BaAl4 (I4/mmm): density controlled by pressure

The aim was to find the pressure for which the density of BaAl4 (I4/mmm) equals 3.72 g/cm³ within 0.02 g/cm³. All runs used optB86b-vdW in VASP 6.6.1. Calculations are available only at the following settings: 0, 2, 4 and 6 GPa.

At 0 GPa, the calculation gives 3.47 g/cm³.

Because pressure raises the density, a value that is too low indicates on which side the target lies. The next run was therefore made at 4 GPa and yielded 3.71 g/cm³. This agrees with the target of 3.72 g/cm³ within the tolerance, and the search ends after two runs.